At which biaxial strain in the (111) plane does the volume per atom of Na2Se (antifluorite) come to 26.238 Å³? We accept results within 0.020 Å³. The calculations use r2SCAN in VASP. The runs are limited to -0.5, 0, +0.5 and +1 %.

The first result, at 0 %, is 25.964 Å³.

The result was too low, so the setting had to change. From physics, stretching a crystal usually gives it more volume. This points to +1 %, which gave 26.235 Å³.

This result is within the tolerance. The search took two runs in total.